YAl4GaN6 (Cm): setting the minimum direct gap by biaxial strain in the (100) plane

Sought here is the biaxial strain in the (100) plane that gives YAl4GaN6 (Cm) a minimum direct gap of 2.562 eV within 0.007 eV. The values come from PBE in CP2K 2026.2. Structures used here were relaxed beforehand with PBEsol. Runs are possible only at 0, +1.5, +3 and +4.5 %.

Starting at +4.5 % yields 2.543 eV. Too low: that was the outcome of the first run, made at the end of the available range. With the search now confined to one side, +3 % is tried next and gives 2.561 eV. The target of 2.562 eV is met within the tolerance, and the search is complete after two runs.